You wanted to know which of the 11 crystals that contain mercury has a formation energy of -2.18 eV/atom, within 0.08 eV/atom. Since the formation energy has to be calculated for one candidate at a time, I ran them one after another with PBE+U in VASP.

The mean atomic mass, which did not need calculating, is given for each candidate in the table below.

| candidate | mean atomic mass (u) |
|---|---|
| NaMnHg2F7 (Imma) | 56 |
| MgFe3Hg3O8 (C2/m) | 61 |
| FeAgHgF6 (P-31c) | 53 |
| V2HgP4O14 (P-1) | 31 |
| Eu2Al3Hg6 (R-3c) | 144 |
| BaEuHg2S4 (Pmc2_1) | 102 |
| MnHgO2 (P6_3/mmc) | 72 |
| CsVHgF6 (Imma) | 55 |
| V2Hg2OF6 (I4_1/amd) | 58 |
| EuTmHg2Sn (P4_2/mnm) | 168 |
| Cr2Al2HgO7 (C2/c) | 39 |

Earlier results for crystals that contain mercury show that those with a higher mean atomic mass mostly have a higher formation energy, and I used this to guide the choice.

For CsVHgF6, the first one I calculated, the result was -2.74 eV/atom. To bring the value up, the next candidate needed a higher mean atomic mass, so I took MnHgO2 (72 u), which gave -1.37 eV/atom. On a straight line through the previous two points the target falls at a mean atomic mass of about 62 u. Taking the nearest candidate left, MgFe3Hg3O8 (61 u), gave -1.21 eV/atom. Contrary to the rule of thumb, MgFe3Hg3O8 took the value further from the target, which shows that the mean atomic mass does not decide everything. The search went on nonetheless. To bring the value down, the next candidate needed a lower mean atomic mass, so I took NaMnHg2F7 (56 u), which gave -2.22 eV/atom. This is therefore the crystal the search was meant to find, reached after four runs.